Using MACE with MACE-MPA-0, we determined which strain along [0001] under uniaxial stress brings the density of LaYO3 (P3m1) to 5.996 g/cm³, allowing a deviation of 0.006 g/cm³. Runs are available at -2, -1, 0, +1 and +2 % and at no other settings.

At −1 %, the calculated value is 6.064 g/cm³.

Because stretching a crystal usually lowers its density, a result that is too high points towards +1 %. The calculation at that setting gives 6.006 g/cm³.

As the value moved towards the target without reaching it, we went on to +2 %, where the result is 5.977 g/cm³.

Neither +1 % nor +2 %, which are neighbours among the available settings, gives a result within the tolerance, although the target of 5.996 g/cm³ lies between the two. The closer is +1 %, at 6.006 g/cm³. A straight-line estimate between the two results places the target at approximately +1.3 %.